Which of 14 crystals that contain chlorine has an effective hole mass of 1.555 mₑ, within 0.100 mₑ? We calculate the effective hole mass with PBE+D3(BJ) in GPAW, one candidate at a time. The table below lists the minimum direct gap for every candidate, taken from earlier calculations.

```
candidate            minimum direct gap (eV)
BeCl2 (Ibam)                             6.7
Na2CaH2Cl2 (P4/mmm)                      2.7
PCl5 (P2_1/c)                            2.4
Ag4I3Cl (P3m1)                           1.1
ScCl3 (R-3)                              3.8
ZrTi3N4Cl4 (Cmm2)                        0.8
ZrHfN2Cl2 (C2/m)                         2.3
NbSbCl8 (Cmmm)                           0.8
CdPtCl6 (R-3m)                           1.8
ZrPCl (P3m1)                             1.9
As4P3Cl3 (Pc)                            0.7
CdHgCl4 (C2/m)                           2.6
CuBiAsCl (R3m)                           0.7
Cd3Bi2S2Cl8 (C2/m)                       2.8
```

Earlier results give us a rule of thumb for crystals that contain chlorine. When the minimum direct gap is larger, the effective hole mass is mostly larger too. This guides which candidate we try. We begin with CuBiAsCl and get 0.736 mₑ. The result is too low. We move to a larger minimum direct gap and take ZrHfN2Cl2 (2.3 eV). It gives 0.949 mₑ. This is too low, so we go to a crystal with a larger minimum direct gap. That is ScCl3, with 3.8 eV. Its result is 1.534 mₑ. The search is over after three runs: this crystal is the one we were looking for.